# Determination of the pressure that gives Co2CuBiO4 (C2/m) a specified change in volume per atom

At which pressure does the change in volume per atom of Co2CuBiO4 (C2/m) come to -2.646 %, within 0.300 %? Calculations with r2SCAN, performed in the unnamed code, are used to answer this. Calculations are available only at the following settings: 5, 10, 15 and 20 GPa.

The first run, at 10 GPa, gives -5.034 %. With the value too low and only one run available, the correct direction is unknown. A run at 20 GPa gives -8.966 %. Using a linear estimate from the last two runs, the target lies at about 3.9 GPa. The nearest available setting, 5 GPa, gives -2.696 %. This is within the tolerance of the target, and the search ends.